Out of 11 crystals that contain indium, which one comes to a band gap of 2.1 eV, within 0.2 eV? We check the candidates one after another with WC in Quantum ESPRESSO. The atomic positions and cell shapes come from an earlier relaxation with PBEsol. Here is the known mean atomic mass for each candidate:

```
candidate         mean atomic mass (u)
YInO3 (P3m1)                      50.3
NbInNi2 (P4/mmm)                  81.3
ScAlIn2N4 (Pm)                    44.7
In2SbAs (P-4m2)                  106.6
ScInO3 (R3m)                      41.6
Y3Al2InN6 (Cm)                    43.3
Y2ScInO6 (R3)                     43.4
YAl2InN4 (Pmmm)                   39.2
AlInO3 (R3c)                      38.0
In3P2N (P3m1)                     70.1
Sc3InO6 (R3)                      34.6
```

Earlier results for crystals that contain indium offer a useful guide: those with a higher mean atomic mass mostly have a smaller band gap.

1. The first candidate is In3P2N, with a band gap of 0.0 eV.
2. The result is below the target, so we turn to a crystal with a lower mean atomic mass, namely AlInO3 (38.0 u), which gives 2.4 eV.
3. A linear estimate from the last two results points to a mean atomic mass near 42.0 u. Of those still untested, ScInO3 is closest at 41.6 u, and it comes out at 2.2 eV.

That settles it: this crystal is the one we were after.